## A search for a set formation energy across crystals that contain silver

The task is to find which of 13 crystals that contain silver has a formation energy of -0.3570 eV/atom, within 0.0600 eV/atom. We calculate the formation energy one candidate at a time with PBEsol in the unnamed plane-wave code.

The mean atomic mass is known beforehand for each candidate:

| candidate | mean atomic mass (u) |
|---|---|
| Zn2AlAgTe4 (I-42m) | 97 |
| AgMo3 (Cmmm) | 99 |
| Ag2HgSiTe4 (I-42m) | 119 |
| Cs2Ag4IBrCl4 (Pm) | 87 |
| Na2Li2AgBr2Cl3 (Imm2) | 43 |
| Mg6AgSb (Amm2) | 47 |
| Cs2InAgBr3Cl3 (Cmmm) | 83 |
| Ag8Sn (I4/mmm) | 109 |
| Cu2AgIr (P3m1) | 107 |
| LiTaNbAgTe6 (Cm) | 115 |
| CoAgSn2 (Pmn2_1) | 101 |
| AgPt5 (P4/mmm) | 181 |
| GaAg2BTe3Se (P1) | 95 |

Earlier results for crystals that contain silver show that a higher mean atomic mass mostly goes with a higher formation energy. This guides the choice of the next candidate. We start with AgPt5, which gives 0.0124 eV/atom. The result exceeds the target. We move to a lower mean atomic mass and take Ag2HgSiTe4 (119 u), which yields -0.0636 eV/atom. Above target. Next comes CoAgSn2, with a lower mean atomic mass (101 u), and the result is 0.0627 eV/atom. The result for CoAgSn2 moves away from the target, against the rule of thumb, so mean atomic mass is not the only factor. The search continues. To bring the value down, we pick a crystal with a lower mean atomic mass, Cs2InAgBr3Cl3 at 83 u. It gives -1.3311 eV/atom. The value undershoots, so we select Zn2AlAgTe4, whose mean atomic mass of 97 u is higher. This gives -0.3451 eV/atom. This crystal fits the target of -0.3570 eV/atom, and the search stops here.